### Searching among crystals of space group R3m for a given maximum zone-centre phonon frequency without LO shift

This section searches 9 crystals of space group R3m for a maximum zone-centre phonon frequency without LO shift of 177.89 cm⁻¹, with a tolerance of 10.00 cm⁻¹. The maximum zone-centre phonon frequency without LO shift is calculated for each candidate in turn, with PET-OMat-S in UPET 0.3.1.

The table below lists the mean nearest-neighbour distance of every candidate, taken from earlier calculations.

| candidate | mean nearest-neighbour distance (Å) |
|---|---|
| GdYPt2Bi2 | 2.918 |
| Al2Ga2InSb5 | 2.709 |
| GaInP2 | 2.433 |
| V2Ir9W | 2.680 |
| NiCu2Ag3Sn2 | 2.684 |
| Be3HgSe2S2 | 2.206 |
| In4BSb2P3 | 2.517 |
| AlHgSbSe | 2.575 |
| Ga7Sb3P4 | 2.457 |

Among crystals of space group R3m, a larger mean nearest-neighbour distance has mostly gone with a lower maximum zone-centre phonon frequency without LO shift in earlier results, and the search uses this as a guide.

1. The search starts with Ga7Sb3P4, whose maximum zone-centre phonon frequency without LO shift comes out as 346.44 cm⁻¹.
2. Since the value is too high, the search turns to a larger mean nearest-neighbour distance, choosing NiCu2Ag3Sn2 (2.684 Å). It gives 177.83 cm⁻¹.

Since the value is within the tolerance, this crystal is the answer, and no further crystals need to be checked.